Which biaxial strain in the (001) plane brings ZrO2 (Pca2_1) to the wanted density?

The task is to find the biaxial strain in the (001) plane that brings the density of ZrO2 (Pca2_1) to 5.985 g/cm³, within 0.008 g/cm³. Calculations with r2SCAN in the unnamed plane-wave code answer it. We restrict the search to -1, -0.5, 0, +0.5 and +1 %, since the setup allows runs at these settings only.

At -1 %, the first calculation yields 6.070 g/cm³. The last run leaves the value too high. It is known that stretching a crystal usually lowers its density. Accordingly, the next run takes -0.5 %, giving 6.029 g/cm³.

A straight line through the last two runs reaches the target at about +0.04 %. The nearest available setting is 0 %, and it gives 5.987 g/cm³. The value is close enough to 5.985 g/cm³, so no further runs follow.